**Finding the share of Hf replaced by Ge that gives Hf3N2O3 (Cmcm) a chosen lattice parameter b**

We want the lattice parameter b of Hf3N2O3 (Cmcm) to come to 9.6120 Å, give or take 0.0400 Å, by changing the share of Hf replaced by Ge. Each run is a calculation with PBEsol in the unnamed plane-wave code. Only the following settings are available for runs: 0, 33.3, 50, 83.3 and 100 %.

At 83.3 %, the starting point, the result is 9.7942 Å. The value is above the target. With only one run we do not yet know the direction, so we try 50 % and obtain 10.2177 Å. If the value changes linearly, the target lies at about 98 %. So we take 100 %, the nearest setting, and find 9.6301 Å. That is within the tolerance, and the search is complete.